**Among crystals that contain gallium, one with the right band gap**

The goal is a crystal with a band gap of 2.2 eV, within 0.1 eV, from a pool of 10 crystals that contain gallium. Calculations with GLLB-SC, run in GPAW, check the candidates one by one. All geometries had first been relaxed with PBEsol, a different method from the one used here. What is known in advance is the mean atomic mass of each candidate, given in the following table.

| candidate | mean atomic mass (u) |
|---|---|
| Al2GaN3 (I-4m2) | 27.6 |
| Ga5As3P2 (Imm2) | 63.5 |
| ZnGa2Se4 (I-42m) | 74.4 |
| Zn2AlGa3O8 (R-3m) | 35.4 |
| Ga2O3 (Ia-3) | 37.5 |
| ScAl2GaN4 (P3m1) | 28.1 |
| Al5GaP6 (Cm) | 32.5 |
| Y3GaN4 (Cmmm) | 49.1 |
| AlGa3O6 (Cm) | 33.2 |
| GaInO3 (R32) | 46.5 |

Within crystals that contain gallium, earlier results link a higher mean atomic mass to a smaller band gap in most cases. That link steers the choice. First up is GaInO3, which gives 3.5 eV. Since the result is too high, the search turns to Ga5As3P2, whose mean atomic mass is higher at 63.5 u. Its result is 1.7 eV. The result lies below the target. We move to a crystal with a lower mean atomic mass, Y3GaN4 (49.1 u), and get 2.1 eV. The value lies within the tolerance, which makes this crystal the answer to the search.